Finding the pressure that gives CsCrP2Se7 (C2) the wanted lattice parameter c

At which pressure does the lattice parameter c of CsCrP2Se7 (C2) reach 6.99 Å, within 0.03 Å? We answer this with PBE calculations in GPAW. We can run the calculations only at 0, 0.5, 1, 1.5 and 2 GPa.

At 0 GPa, the first calculation yields 7.43 Å.
So far the result is too high. We know that pressure usually shortens the lattice parameters, so the next run uses 1 GPa and gives 7.00 Å.
This lies within the tolerance, so the search stops here after two runs.